I used GLLB-SC in GPAW to find which of 9 crystals with the rock-salt structure reaches an effective hole mass of 0.596 mₑ. The tolerance was 0.030 mₑ, and each run covered one candidate. The structures were not relaxed with the method used here. That step was done with PBE.

From earlier calculations we have the band gap for each candidate:

```
candidate  band gap (eV)
AgBr                 1.9
PbSe                 1.1
CaO                  7.3
MgS                  5.4
MgO                  7.9
MgSe                 3.9
AgCl                 2.4
MgTe                 1.8
RbF                 11.3
```

Earlier results for crystals with the rock-salt structure show that those with a larger band gap mostly have a larger effective hole mass. I used that to choose among the candidates. MgO came first. Its effective hole mass is 0.789 mₑ. The result is above the target. I moved to a crystal with a smaller band gap, CaO with 7.3 eV. It comes out at 1.136 mₑ. The rule of thumb doesn't hold for CaO. Its result moved away from the target, so band gap is not the whole story. As the result lies above the target, the search continues with MgS, where the band gap is smaller at 5.4 eV, and obtains 0.581 mₑ. That settles it, after three runs in total.